Matching a required band gap within a set of crystals that contain lead

Among 15 crystals that contain lead, one is sought whose band gap equals 2.379 eV within 0.090 eV. The candidates are calculated one after the other with WC in SIESTA. Earlier calculations provide the formation energy for every candidate, as shown below.

```
candidate,structure,formation energy (eV/atom)
Mg2Pb,antifluorite,-0.0735
Pb4TeSe2S,Pmm2,-0.5306
CaNb2PbO6,P4/mmm,-2.6227
Cd2GePbAs4,I-4,0.0207
SnPbO3,P4mm,-1.4774
PbTiO3,cubic perovskite,-2.4900
La4Pb3,I-43d,-0.6259
Cd2PbS3,Cmmm,-0.3378
Pb8TeSeS6,R-3m,-0.5948
HfPbO3,cubic perovskite,-2.6869
PbTe,rock salt,-0.4048
TiSnPb2O6,R3m,-1.9497
MgPb2Se2S,P3m1,-0.8658
Pb3Te2S,P-3m1,-0.4658
SrPb3,R-3m,-0.4216
```

Among crystals that contain lead, the band gap has in earlier results mostly fallen as the formation energy rises, and the search is guided accordingly.

1. Starting with SnPbO3, the calculated band gap is 0.740 eV.
2. As the value falls short of the target, the next candidate should have a lower formation energy. This is HfPbO3, at -2.6869 eV/atom, which gives 2.370 eV.

The search is thus complete: this crystal meets the requirement within the tolerance.